Which biaxial strain in the (0001) plane brings the density of NbN (WC type) to its target value

For NbN (WC type) we set out to find the biaxial strain in the (0001) plane at which its density reaches 7.97 g/cm³, within 0.01 g/cm³, by calculation with PBE in the unnamed plane-wave code. Only the settings -0.5, 0, +0.5 and +1 % were available for runs, and no values between them have been computed.

We began at 0 % and obtained 8.11 g/cm³.

The value obtained so far was too high, and since stretching a crystal usually lowers its density, the search moved to +1 %, which gave 7.98 g/cm³. This lies within the tolerance, so the search ended here after two runs.